At which strain along [0001] under uniaxial stress does the uniaxial stress of LuSnPBr (R3m) reach −0.264 GPa, within 0.050 GPa? Runs with rVV10 in the unnamed code answer this. The available settings are -1.5, -0.75, +0.75 and +1.5 %. No other setting can be run.

First, +1.5 %: the run gives 0.458 GPa. It is known that more stretching needs more tensile stress. Because the current value is too high, the next run used +0.75 % and obtained 0.237 GPa.

By a straight line through the last two runs, the target lies at about −0.95 %. Taking the nearest setting, −0.75 %, the result is −0.267 GPa. Since the result is within the tolerance, the search ends.